## Screening crystals of space group R3c for a specified density

Sought: one of 11 crystals of space group R3c with a density of 6.308 g/cm³, within 0.100 g/cm³. Candidates are calculated one at a time with PW91 in SIESTA 5.4.2. The following table gives the known mean atomic mass of each candidate.

| candidate | mean atomic mass (u) |
|---|---|
| AlGaO3 | 28.94 |
| TiRuO3 | 39.39 |
| YScO3 | 36.37 |
| LiNbO3 | 29.57 |
| AlInO3 | 37.96 |
| ScAlO3 | 23.99 |
| GaInO3 | 46.51 |
| LiTaO3 | 47.18 |
| AlBiO3 | 56.79 |
| ScBiO3 | 60.39 |
| ScInO3 | 41.55 |

For crystals of space group R3c, earlier results link a higher mean atomic mass to a higher density in most cases. The choice follows this rule.

1. The first candidate is AlBiO3, with a density of 8.275 g/cm³.
2. The value lies above the target, so TiRuO3 is chosen for its lower mean atomic mass, 39.39 u. It yields 6.268 g/cm³.

That is close enough to the target, and this crystal is the one looked for.